Aim: find the biaxial strain in the (0001) plane at which ZnS (P6_3mc) has a minimum direct gap of 2.145 eV, within 0.005 eV. Calculations with LDA in GPAW. Available settings for the runs: 0, +0.5, +1 and +1.5 %. No other values can be run.

At +1.5 % the first run gives 2.024 eV. The starting setting was the end of the available range, and its value was too low. The search can move in one direction only. Next: +0.5 %, giving 2.132 eV. Not yet far enough. Continuing in the same direction to 0 % gives 2.144 eV. That meets the target 2.145 eV within tolerance. Search stopped after three runs.